### Films with (11-20) faces screened for a target surface energy

Among 9 films with (11-20) faces, one with a surface energy of 0.781 J/m² to within 0.010 J/m² was sought. Candidates were calculated one at a time with Stillinger-Weber in LAMMPS. From earlier calculations, the mean nearest-neighbour distance is already known for every candidate. These values are collected below.

```
candidate           crystal structure    film  mean nearest-neighbour distance (Å)
ZnHgS2(11-20)                     R3m   7.9 Å                                2.390
ZnCdTe2(11-20)                    R3m   9.0 Å                                2.681
ZnCd2TeSe2(11-20)                P3m1   8.8 Å                                2.570
Zn2Cd3Te3S2(11-20)                R3m   8.5 Å                                2.560
CdTe(11-20)                  wurtzite   7.0 Å                                2.817
Cd2HgSeS2(11-20)                 P3m1   8.5 Å                                2.543
HgSe(11-20)                  wurtzite  10.9 Å                                2.634
ZnHgTeSe(11-20)                  P3m1   6.5 Å                                2.551
Zn4CdSe5(11-20)                   R3m   8.1 Å                                2.467
```

In earlier results for films with (11-20) faces, a larger mean nearest-neighbour distance usually came with a lower surface energy. Candidates were selected with this in mind. To begin, ZnCdTe2(11-20) is taken, giving a surface energy of 0.630 J/m². Below target. Next is Cd2HgSeS2(11-20), chosen for its smaller mean nearest-neighbour distance (2.543 Å), with the result 0.779 J/m². Because this result lies within the tolerance, this crystal is the one sought, identified after two runs.